The target is an in-plane stress of 1.26 GPa for Mo2Te3Se (P3m1), with a tolerance of 0.30 GPa. The biaxial strain in the (0001) plane is varied between runs, each calculated with PBE+D3(BJ) in VASP. At settings other than -1.5, -0.75, +0.75 and +1.5 %, no runs could be done.

The calculation at +1.5 % serves as a starting point and gives 2.44 GPa. The current result is too high, and more stretching needs more tensile stress. This fixes the side on which the next setting is chosen. At +0.75 % the calculation gives 1.25 GPa. Since this value satisfies the tolerance, the search terminates after two runs. The interpolated setting for exactly 1.26 GPa is about +0.756 %.